Which of the crystals of space group Pm that contain phosphorus reaches the wanted bulk modulus

Among 14 crystals of space group Pm that contain phosphorus, the one with a bulk modulus of 60 GPa, within 4 GPa, was sought by calculating one candidate after another with PET-OMat-S in UPET.

The table below lists the formation energy of each candidate, as known from earlier calculations.

| candidate | formation energy (eV/atom) |
|---|---|
| In3SbP2 | −0.15 |
| Al2AsP | −0.55 |
| Cu3AgP4Se4 | −0.11 |
| Sc3B5P8 | −0.40 |
| Be2Ge2As3P | −0.15 |
| Al5GaSb5P | −0.19 |
| Al3BP2N2 | −0.70 |
| Al6Sb3As2P | −0.30 |
| In4SbAs2P | −0.18 |
| Al8As5P3 | −0.53 |
| B4PN3 | −0.60 |
| In4Sb2AsP | −0.13 |
| Ga3In3SbAs4P | −0.23 |
| Ga5InSb3P3 | −0.21 |

Since earlier results for crystals of space group Pm that contain phosphorus mostly pair a higher formation energy with a lower bulk modulus, candidates were chosen with this in mind.

For Al2AsP, the first candidate, the calculated bulk modulus is 74 GPa. Being too high, the result leads to Al8As5P3, a candidate with a higher formation energy of −0.53 eV/atom. Its calculation gives 72 GPa. To bring the value down, the search moves to a higher formation energy and takes Sc3B5P8 (−0.40 eV/atom), which gives 67 GPa. The value is too high, which points to a crystal with a higher formation energy, and Ga3In3SbAs4P, whose formation energy is −0.23 eV/atom, yields 52 GPa. The two most recent results, joined by a straight line, point to a formation energy near −0.32 eV/atom, and Al6Sb3As2P, with −0.30 eV/atom the closest of those left, gives 58 GPa. This crystal meets the target within the tolerance and ends the search.